The band gap as a search criterion across crystals of two elements

The goal is a band gap of 1.216 eV, within 0.300 eV. We test 11 crystals of two elements one by one, using PBEsol+D3(BJ) in VASP. The crystal structures were relaxed with r2SCAN+D3(BJ) beforehand. The table lists the mean atomic mass of each candidate, which is already known.

| candidate | mean atomic mass (u) |
|---|---|
| Bi8Se9 (R-3m) | 140.15 |
| C5Br4 (P2_1/c) | 42.19 |
| C5Cl4 (P2_1/c) | 22.43 |
| C5F4 (P2_1/c) | 15.12 |
| CF4 (C2/c) | 17.60 |
| SnF4 (C2/c) | 38.94 |
| Bi8Te9 (R-3m) | 165.90 |
| GeF4 (C2/c) | 29.72 |
| In2Se3 (Cmc2_1) | 93.31 |
| In2O3 (Cmc2_1) | 55.53 |
| SiF4 (C2/c) | 20.82 |

In earlier results for crystals of two elements, a smaller band gap mostly comes with a higher mean atomic mass. Candidates are chosen with this in mind.

A first calculation, for GeF4, gives 5.631 eV.

This is too high, so a crystal with a higher mean atomic mass is next: In2Se3, with 93.31 u. It gives 0.500 eV.

Below the target, the search moves to a lower mean atomic mass and takes In2O3 (55.53 u). This gives 0.602 eV.

Since the value is too low, we try C5Br4. Its mean atomic mass of 42.19 u is lower. The result is 1.848 eV.

The search ended without a match. The results so far and the search rule place the wanted mean atomic mass between 42.19 u and 55.53 u. No untried candidate falls in that range. The closest result was that of In2O3, at 0.602 eV.